**A target elastic constant C33 among crystals of space group I4mm that contain molybdenum**

Using UPET 0.3.1 at the PET-OMat-S level, we looked for a crystal among 11 crystals of space group I4mm that contain molybdenum whose elastic constant C33 is 256 GPa, within 10 GPa, one calculation at a time. Earlier calculations give the formation energy of each candidate:

| candidate | formation energy (eV/atom) |
|---|---|
| WMo3Si4Ge4 | -0.23 |
| MoSiGe | -0.27 |
| Ti3CrMoN5 | -1.20 |
| Al6CuRuMo | -0.04 |
| NbWMoSi6 | -0.42 |
| AlWMo | -0.08 |
| InFeMo | 0.20 |
| W3MoSi4Ge4 | -0.14 |
| WMoN2 | -0.23 |
| Al6CoCuMo | -0.05 |
| MnAlMo | -0.22 |

For crystals of space group I4mm that contain molybdenum, earlier results show that a higher formation energy mostly goes with a lower elastic constant C33. The choice of candidate follows this. For NbWMoSi6, the first candidate, the elastic constant C33 is 426 GPa. Above the target, hence a higher formation energy: Al6CuRuMo, with -0.04 eV/atom, gives 137 GPa. Linearly, the target should lie at a formation energy of about -0.20 eV/atom. The nearest remaining crystal is MnAlMo (-0.22 eV/atom), which gives 273 GPa. That is too high, so next is a crystal with a higher formation energy: AlWMo, at -0.08 eV/atom. It gives 251 GPa. That identifies the crystal sought, and no further candidates are needed.